This search looked for the thickness of a hydrogen-capped film with (111) faces that brought the minimum direct gap of Ge (diamond) to 0.354 eV, with a tolerance of 0.010 eV, using PBE in GPAW. These calculations started from structures that had already been relaxed with PBEsol. Calculations could be carried out only at 9.8, 13.1, 16.4 and 19.7 Å.

Starting at 16.4 Å, the calculated value was 0.390 eV.

Being too high, the first result alone did not indicate which way to move. A second run at 9.8 Å gave 0.566 eV.

The step had moved the value the wrong way. A run on the other side, at 19.7 Å, gave 0.349 eV.

This value was accepted as within the tolerance, which ended the search.